The aim is to find the biaxial strain in the (0001) plane at which InBi2SbTe6 (R3m) has a density of 7.263 g/cm³, to within 0.010 g/cm³. Each trial setting is calculated with PBE+D3(BJ) using VASP. Runs are available at -2.4, -1.2, 0, +1.2 and +2.4 % and at no other settings.

Starting at 0 %, we get a result of 7.334 g/cm³. The value obtained so far is too high. Since stretching a crystal usually lowers its density, the next run uses +2.4 %, which gives 7.206 g/cm³. The linear estimate from the last two runs is about +1.3 %. The nearest setting we can use is +1.2 %, and it gives 7.265 g/cm³. With this result inside the tolerance, we stop after three runs.